Finding the thickness of a film with (001) faces that gives KI (rock salt) the wanted mean nearest-neighbour distance

Calculations with GPAW at the PBEsol level are employed to determine the thickness of a film with (001) faces at which the mean nearest-neighbour distance of KI (rock salt) equals 3.4783 Å within 0.0004 Å. Calculations are available only at 7, 10.5, 14 and 17.5 Å, so the answer has to be drawn from these settings.

The search begins at 7 Å, where the result is 3.4648 Å. A value that is too low at the very end of the range leaves only the settings on one side to be tried, and the search accordingly moved to 10.5 Å, where the result was 3.4745 Å. The previous step fell short, though in the correct direction, and a run at 17.5 Å beyond it gives 3.4797 Å. The values at 10.5 Å and 17.5 Å fall on either side of the target, which leads to a calculation at 14 Å between them, with the result 3.4786 Å. The result is therefore close enough to the target, and the search concluded after four runs.

All of the runs mentioned in this section appear in the table below, listed in the order they were performed.

```
thickness (Å)  mean nearest-neighbour distance (Å)
7                                           3.4648
10.5                                        3.4745
17.5                                        3.4797
14                                          3.4786
```